The question is which shear strain between [11-20] and [1-100] brings the band gap of SiC (P6_3mc) to 2.54 eV, within 0.02 eV. Calculations with r2SCAN in GPAW answer it. These calculations start from structures relaxed with PBEsol. The available settings are 0, +1.2, +2.4 and +3.6 %. No others can be run.

First setting: +3.6 %. Result: 2.32 eV. The first setting lay at the edge of the range. The resulting value was too low. The search could only continue in one direction. It continued with +2.4 %. The value there is 2.43 eV. A straight line through the last two results points to roughly +1.2 %. The next run uses +1.2 %, the nearest setting. It yields 2.53 eV. This matches the target within the tolerance. The search ends here.